**Adjusting pressure to reach a set mean nearest-neighbour distance in MgFePbH6 (F-43m)**

The question was which pressure gave MgFePbH6 (F-43m) a mean nearest-neighbour distance of 1.757 Å, within 0.002 Å. It was answered with calculations using MACE-MPA-0 in MACE 0.3.16. The workflow allowed runs at 0, 4, 8, 12 and 16 GPa and at no other settings.

The first run, at 0 GPa, gave 1.785 Å. At this point the result was too high. It is known that pressure usually brings the atoms closer together. The search therefore moved to 4 GPa, which gave 1.772 Å. A straight line through the last two runs reached the target at about 8.6 GPa. The nearest setting available was 8 GPa, which gave 1.762 Å. The last step had gone the right way but not far enough, so the next run was made at 16 GPa, further on. It gave 1.748 Å. From the last two runs, a linear estimate placed the target near 10.9 GPa. The nearest available setting, 12 GPa, gave 1.754 Å. The search ended without a setting that met the tolerance. The target of 1.757 Å lay between the results for the neighbouring settings 8 GPa and 12 GPa, but neither was close enough. The closer of the two was 12 GPa, with 1.754 Å. A straight line between the two results reached the target at about 10.5 GPa.

The table below lists every run described above, in the order in which it was carried out.

| pressure (GPa) | mean nearest-neighbour distance (Å) |
|---|---|
| 0 | 1.785 |
| 4 | 1.772 |
| 8 | 1.762 |
| 16 | 1.748 |
| 12 | 1.754 |